## Screen of crystals of space group P4/m that contain oxygen by elastic constant C44

Using PBEsol in the unnamed plane-wave code, the elastic constant C44 is calculated candidate by candidate until one of the 11 crystals of space group P4/m that contain oxygen comes within 2 GPa of 77 GPa.

Earlier calculations give the volume per atom for every candidate, as listed here.

| candidate | volume per atom (Å³) |
|---|---|
| Li2ZrWO6 | 11.58 |
| Li2WSnO6 | 11.24 |
| Li2NbBiO6 | 12.02 |
| Li2HfWO6 | 11.47 |
| Li2WPbO6 | 11.97 |
| Li2WGeO6 | 10.09 |
| Li2NbVO6 | 10.33 |
| Li2TiWO6 | 10.51 |
| Li2WSiO6 | 9.46 |
| Li2NbSbO6 | 11.21 |
| Li2TaNbO6 | 11.26 |

Guided by earlier results for crystals of space group P4/m that contain oxygen, the search assumes that a larger volume per atom mostly means a lower elastic constant C44.

A first calculation for Li2HfWO6 yields an elastic constant C44 of 60 GPa. Too low. The search turns to Li2NbSbO6, whose volume per atom of 11.21 Å³ is smaller, and finds 71 GPa. The result falls short of the target. Moving to a smaller volume per atom, the next candidate is Li2TiWO6 (10.51 Å³), which gives 76 GPa. With this result, the search has found its crystal.